For CuRh (Cmmm), the lattice parameter b is to be brought to 4.4664 Å within 0.0040 Å by choosing the pressure. Runs use r2SCAN in VASP. Runs are possible only at 0, 3, 6 and 12 GPa.

At 6 GPa, the first calculation gives 4.4210 Å. So far the result is too low. It is known that pressure usually shortens the lattice parameters. The search therefore moves to 3 GPa, which gives 4.4428 Å. The last two runs, joined by a straight line, point to about -0.2 GPa. The run is made at 0 GPa, the nearest setting, and gives 4.4681 Å. This lies close enough to the target of 4.4664 Å, and the search stops after three runs.